A search is made among 12 crystals that contain silver for a band gap of 1.85 eV, within 0.08 eV. One candidate at a time is calculated, with r2SCAN+D4 in VASP. The candidates and their formation energy, taken from earlier calculations:

```
candidate   structure  formation energy (eV/atom)
BaLaAgTeO6      F-43m                       -2.12
AgInTe2         I-42d                       -0.35
AgInTe2         P-4m2                       -0.34
Ag6AsPO6           R3                       -0.85
AgSe3           Im-3m                        0.04
AgBO2           I-42d                       -1.62
Ag2ICl           P4mm                       -0.51
AgHF2            R-3m                       -1.40
AgInTe2          R-3m                       -0.27
AgTe2Se        I4/mmm                       -0.02
AgInTe2        P4/mmm                       -0.24
Ag3AsO3           R3c                       -0.69
```

Previous results for crystals that contain silver indicate that a higher formation energy mostly comes with a smaller band gap. Candidates were chosen with this in mind.

First candidate: AgInTe2 (P-4m2). Result: 0.26 eV. Below target, so the next candidate has a lower formation energy: AgHF2 at -1.40 eV/atom, giving 1.91 eV. The crystal sought has been found.